### Tuning the mean nearest-neighbour distance of Si (diamond) by biaxial strain in the (110) plane

Calculations with PET-OMat-S in UPET were used to determine at which biaxial strain in the (110) plane the mean nearest-neighbour distance of Si (diamond) came to 2.3491 Å, within 0.0020 Å. The calculations were restricted to the settings -1, 0, +1 and +2 %, and no other values were accessible.

The search began at 0 %, which gave 2.3670 Å.

Because stretching a crystal usually moves its atoms apart, and the value obtained so far was too high, the appropriate next setting was -1 %. It gave 2.3497 Å.

This was within the tolerance, and the search ended there.